The task is to find the share of N replaced by P at which the lattice parameter a of Al3GaIn2N6 (P31m) reaches 6.6900 Å, to within 0.0600 Å. Calculations with SevenNet-0 in SevenNet are used to answer it. Only the settings 0, 33.3, 50, 83.3 and 100 % are available for calculation.

The initial run was made at 50 % and gave 6.3870 Å. The result falls short of the target, but one run cannot show the trend. A second run at 33.3 % gives 6.1094 Å. The last two runs, joined by a straight line, point to about 68 %. The run at 83.3 %, the nearest available, gives 6.6785 Å. That is close enough to the target, and the search stops at this point.

The following table summarises every run, in the sequence in which each was made.

```
share replaced (%),a (Å)
50,6.3870
33.3,6.1094
83.3,6.6785
```